# Biaxial strain in the (0001) plane as a means to set the volume per atom of Al10NiMo (P312)

This search seeks the biaxial strain in the (0001) plane at which the volume per atom of Al10NiMo (P312) equals 15.09 Å³ within 0.01 Å³, computed with PBE in VASP 6.6.1. The accessible settings are restricted to -1.5, -1, -0.5 and 0 %.

At 0 %, the result is 15.32 Å³.

Because stretching a crystal usually gives it more volume, a value that is too high points to -1 %. It gives 15.17 Å³.

The last two results, joined by a straight line, meet the target near -1.53 %. At -1.5 %, the closest available setting, the value is 15.09 Å³.

This is within tolerance of the target, and no further runs are needed.

All runs described above are listed below in the order performed.

\begin{tabular}{lr}
\hline
strain (\%) & volume per atom (Å³) \\
\hline
0 & 15.32 \\
-1 & 15.17 \\
-1.5 & 15.09 \\
\hline
\end{tabular}